In this example, the question is which of 11 crystals that contain tungsten has a minimum direct gap of 0.6 eV, within 0.1 eV. We calculate the minimum direct gap for one candidate at a time, using LDA in ABINIT. Before these calculations, the crystal structures had been relaxed with rev-vdW-DF2. We already know the mean atomic mass of all candidates. It is listed below.

```json
[
  {"candidate": "WS2", "structure": "R3m", "mean atomic mass (u)": 82.65},
  {"candidate": "WMoS4", "structure": "P-3m1", "mean atomic mass (u)": 68.01},
  {"candidate": "WMo3O8", "structure": "P-6m2", "mean atomic mass (u)": 49.97},
  {"candidate": "WMoTe2SeS", "structure": "P3m1", "mean atomic mass (u)": 107.67},
  {"candidate": "WMo3S8", "structure": "P-6m2", "mean atomic mass (u)": 60.68},
  {"candidate": "Cu2WSe2S2", "structure": "P2", "mean atomic mass (u)": 76.14},
  {"candidate": "WMoSe4", "structure": "P-6m2", "mean atomic mass (u)": 99.28},
  {"candidate": "WS2", "structure": "P6_3/mmc", "mean atomic mass (u)": 82.65},
  {"candidate": "WMoS4", "structure": "P-6m2", "mean atomic mass (u)": 68.01},
  {"candidate": "WMoTe4", "structure": "P-6m2", "mean atomic mass (u)": 131.70},
  {"candidate": "W4Te7Se", "structure": "P3m1", "mean atomic mass (u)": 142.29}
]
```

For crystals that contain tungsten, earlier results show a common pattern: when the mean atomic mass is higher, the minimum direct gap is mostly smaller. Let's use that to pick candidates.

First on the list is Cu2WSe2S2, which gives a minimum direct gap of 1.4 eV. Because the result is too high, we choose WMoTe4, whose mean atomic mass of 131.70 u is higher. Its result is 0.9 eV. The value lies above the target. A crystal with a higher mean atomic mass is therefore next: W4Te7Se, whose mean atomic mass is 142.29 u. It gives 0.7 eV. This crystal matches the target, which ends the search after three runs.